Among 16 crystals of space group C2/m that contain gallium, a crystal is sought whose mean nearest-neighbour distance is 2.825 Å, to within 0.040 Å. For this purpose the mean nearest-neighbour distance is calculated candidate by candidate with r2SCAN using VASP. The mean atomic mass of each candidate is already known and is listed in the table below.

```
candidate   mean atomic mass (u)
GaInSiO4                   39.52
YAl2GaN4                   33.58
ScGa2In3N6                 51.08
AlGaS3                     38.58
Al2GaTe3                   84.41
YScGaN3                    40.93
Y3Ga4N7                    45.98
Ti3Al2Ga                   44.55
Ga2O3                      37.49
YGa3Cu4O8                  42.52
Ga4GeO8                    36.89
Y2Sc2GaN5                  40.75
Ga2PN                      46.11
Sc2GaInN4                  41.31
AlGaInTe3                  99.05
TiGa6W                     81.26
```

The selection makes use of the observation, from earlier results for crystals of space group C2/m that contain gallium, that a higher mean atomic mass is mostly accompanied by a larger mean nearest-neighbour distance. The calculation is first performed for Ga2O3, yielding a mean nearest-neighbour distance of 1.868 Å. The value is too low. The next candidate is therefore Al2GaTe3, whose mean atomic mass is higher, at 84.41 u, and for which 2.851 Å is obtained. The target of 2.825 Å is met within the tolerance, and the search among the crystals ends here.